### Screening crystals of space group Pnma for a given band gap

Which of 10 crystals of space group Pnma has a band gap of 2.07 eV, within 0.06 eV? We calculate the band gap for one candidate at a time with LDA in SIESTA. The crystal structures had been relaxed beforehand with PBE. We already know the mean atomic mass of each candidate, collected in the table below.

| candidate | mean atomic mass (u) |
|---|---|
| SrSnO3 | 50.9 |
| IrSi | 110.2 |
| CrP | 41.5 |
| Mg3PN | 23.6 |
| TiNiSi | 44.9 |
| ZrSi | 59.7 |
| SrSnS3 | 60.5 |
| TiSO5 | 22.8 |
| PtGe | 133.9 |
| SrSnSe3 | 88.6 |

Earlier work on crystals of space group Pnma suggests a helpful rule for them: where the mean atomic mass is higher, the band gap is mostly smaller. This guides the choice.

The search opens with CrP, and its band gap is 0.00 eV.

Since the result is below the target, the next candidate should have a lower mean atomic mass. We pick TiSO5 (22.8 u), which gives 2.07 eV.

That settles it: this is the crystal the search set out to find.